Screening crystals of space group C2/m for a chosen formation energy

Which of 13 crystals of space group C2/m has a formation energy of −1.000 eV/atom, within 0.100 eV/atom? The formation energy is calculated with PBE in SIESTA 5.4.2, one candidate at a time.

The table lists the volume per atom of each candidate from earlier calculations.

```
candidate	volume per atom (Å³)
Y4HfTi2SnO14	12.7
Li7InO4	13.5
Sr2ZrRuO6	13.3
GaInSe3	26.4
LaPb2PS6	24.2
Ti5VC6	10.0
Li2CO3	9.1
Ga2Ru3Sb2	19.3
Li5SbO5	10.3
CrPdO2	11.4
Cu5AuSn6	20.1
Sn6SeS5	25.9
Ni5S8	15.6
```

For crystals of space group C2/m, earlier results link a larger volume per atom to a higher formation energy in most cases, which guides the choice of candidate. For Cu5AuSn6, the first candidate, the formation energy is 0.018 eV/atom. This is more than the target, which points toward a smaller volume per atom. Li7InO4, with 13.5 Å³, gives −1.447 eV/atom. A linear estimate from the last two results points to a volume per atom of about 15.5 Å³. The nearest remaining candidate is Ni5S8, at 15.6 Å³, which gives −0.327 eV/atom. Of all three runs, the one closest to the goal was that of Li7InO4, at −1.447 eV/atom. By the results so far and the guiding rule, the crystal sought should have a volume per atom between 13.5 Å³ and 15.6 Å³, yet no candidate still untried lies there, and the search ends.